### Finding the strain along [010] under uniaxial stress that gives MgZn6O7 (C2/m) the wanted minimum direct gap

Here we search for the strain along [010] under uniaxial stress at which the minimum direct gap of MgZn6O7 (C2/m) equals 1.279 eV to within 0.004 eV, using PBE in CP2K. For the structures, we relied on a prior relaxation with PBEsol. Calculations are only available at the following settings: -2.4, -1.2, 0, +1.2 and +2.4 %.

We start at -2.4 %, which gives 1.198 eV. A first run at the outermost setting gave a value that was too low. The only way to go from there is toward the other end, so we tried -1.2 % next and got 1.220 eV.

From a straight line through the two latest points, the target should lie near +2.0 %. At +2.4 %, the nearest available setting, we get 1.278 eV. This meets the target of 1.279 eV within the tolerance, so no further runs are needed.